### Which of the crystals of three elements meets a target onset of strong absorption?

The aim is to identify, from 9 crystals of three elements, a crystal whose onset of strong absorption equals 3.55 eV with a tolerance of 0.10 eV. Candidates are calculated one after another with r2SCAN in VASP 6.6.1.

The minimum direct gap of each candidate, known from earlier calculations, is listed below.

| candidate | structure | minimum direct gap (eV) |
|---|---|---|
| TiGeO3 | cubic perovskite | 2.5 |
| Ti3Bi4O12 | I4/mmm | 2.8 |
| PbZrO3 | cubic perovskite | 2.9 |
| TiSnBr6 | Fm-3m | 1.5 |
| GaCuSe2 | I-42d | 0.6 |
| GeSiO3 | cubic perovskite | 2.8 |
| Ba2SnO4 | I4/mmm | 3.8 |
| Mg3ZnS4 | P-43m | 3.6 |
| Ta2ZnO6 | P4_2/mnm | 3.4 |

For crystals of three elements, earlier data suggest that the onset of strong absorption is mostly higher where the minimum direct gap is larger, which is used to direct the search.

The initial calculation, for Mg3ZnS4, returns an onset of strong absorption of 4.53 eV. Since the result lies above the target, the next candidate should have a smaller minimum direct gap. The choice is TiGeO3 (2.5 eV), giving 3.18 eV. The result is below the target, so PbZrO3, with a larger minimum direct gap of 2.9 eV, is calculated next and gives 3.60 eV. The target is reproduced within the tolerance, and this crystal is accordingly selected.